The aim is to identify, among 10 crystals that contain magnesium, a crystal whose formation energy is -2.89 eV/atom within 0.09 eV/atom. Candidates are calculated sequentially with SevenNet-0, using SevenNet.

Earlier calculations give the following values of volume per atom for the candidates.

```
candidate    structure  volume per atom (Å³)
MgSnN2           P-6m2                13.498
MgZnCl4           Cmmm                22.360
Mg2SeS          P6_3mc                25.049
MgTa2O6        P-42_1m                11.911
MgCd3Te2Se2       P3m1                32.273
MgGeSe3            R-3                23.157
MgCd2Te3          P3m1                35.717
MgAl2O4         spinel                 9.742
Mg2SO           P4/mmm                14.230
Mg3Zn2O5          C2/m                 9.854
```

Within crystals that contain magnesium, earlier results associate a larger volume per atom mostly with a higher formation energy, which guides the choice.

1. The first calculation, for MgCd3Te2Se2, gives -0.69 eV/atom.
2. As the result lies above the target, MgTa2O6 is chosen next for its smaller volume per atom of 11.911 Å³. It yields -2.88 eV/atom.

This meets the target within the tolerance, and the crystal sought is thus identified.